### Tuning the density of Ca2TaBiO6 (I4/m) by varying the pressure

Which pressure brings the density of Ca2TaBiO6 (I4/m) to 7.24 g/cm³ within 0.02 g/cm³? LDA runs in VASP decide it. The settings are limited to 0, 2, 4 and 8 GPa.

At 0 GPa the result is 6.91 g/cm³. Value too low. Because pressure raises the density, the search moves to 2 GPa. Result: 7.00 g/cm³. The last two points, joined by a straight line, give about 7.3 GPa. Closest available is 8 GPa, giving 7.25 g/cm³. This is within tolerance, and the search ends after three runs.